### Search among films with (11-20) faces for a target surface energy

We searched 12 films with (11-20) faces for one with a surface energy of 1.6 J/m² (within 0.1 J/m²). Candidates were calculated one after another with PET-OMAD-S in UPET. The table below lists the mean nearest-neighbour distance of each candidate, taken from earlier calculations.

```json
[
  {"candidate": "Zn2TeS(11-20)", "crystal structure": "P3m1", "film": "4.0 Å", "mean nearest-neighbour distance (Å)": 2.3278},
  {"candidate": "Pb2SeS(11-20)", "crystal structure": "R-3m", "film": "4.2 Å", "mean nearest-neighbour distance (Å)": 2.7319},
  {"candidate": "Zn4CdSe5(11-20)", "crystal structure": "R3m", "film": "8.1 Å", "mean nearest-neighbour distance (Å)": 2.4148},
  {"candidate": "ZnGeAsP(11-20)", "crystal structure": "R3m", "film": "5.9 Å", "mean nearest-neighbour distance (Å)": 2.3134},
  {"candidate": "LiCuBrCl(11-20)", "crystal structure": "P3m1", "film": "3.9 Å", "mean nearest-neighbour distance (Å)": 2.2676},
  {"candidate": "ZrSiC2(11-20)", "crystal structure": "P6_3mc", "film": "5.0 Å", "mean nearest-neighbour distance (Å)": 1.9152},
  {"candidate": "BaTl2(11-20)", "crystal structure": "P6_3/mmc", "film": "7.9 Å", "mean nearest-neighbour distance (Å)": 3.2773},
  {"candidate": "Cs2GeCS(11-20)", "crystal structure": "P-6m2", "film": "3.6 Å", "mean nearest-neighbour distance (Å)": 2.7178},
  {"candidate": "TaCrC2(11-20)", "crystal structure": "P-6m2", "film": "5.4 Å", "mean nearest-neighbour distance (Å)": 1.9594},
  {"candidate": "HfB2(11-20)", "crystal structure": "P6/mmm", "film": "10.9 Å", "mean nearest-neighbour distance (Å)": 2.0072},
  {"candidate": "Al(11-20)", "crystal structure": "hcp", "film": "15.8 Å", "mean nearest-neighbour distance (Å)": 2.7692},
  {"candidate": "Y2ScInN4(11-20)", "crystal structure": "R-3m", "film": "5.0 Å", "mean nearest-neighbour distance (Å)": 2.1810}
]
```

Earlier results for films with (11-20) faces showed that those with a larger mean nearest-neighbour distance mostly have a lower surface energy. This guided the choice of candidates.

We started with Zn2TeS(11-20), which gave 0.2 J/m². The value was below the target. We moved to a smaller mean nearest-neighbour distance and took ZrSiC2(11-20) (1.9152 Å), which gave 1.6 J/m². This crystal met 1.6 J/m², which ended the search after two runs.